### Reaching a set band gap in GaInS3 (R-3) by changing the strain along [0001] under uniaxial stress

The question is at which strain along [0001] under uniaxial stress the band gap of GaInS3 (R-3) reaches 0.247 eV, within 0.007 eV. We answer it with PBE calculations in VASP. Only -1.5, -0.75, 0, +0.75 and +1.5 % are possible settings for a run here.

At −0.75 % the result is 0.281 eV. Too high, and with a single point the direction is unclear. A second run at −1.5 % gives 0.307 eV. Drawing a line through the last two points puts the target near +0.23 %. We take 0 %, the closest option, and get 0.248 eV. This is close enough to 0.247 eV, within the tolerance. The search ends after three runs.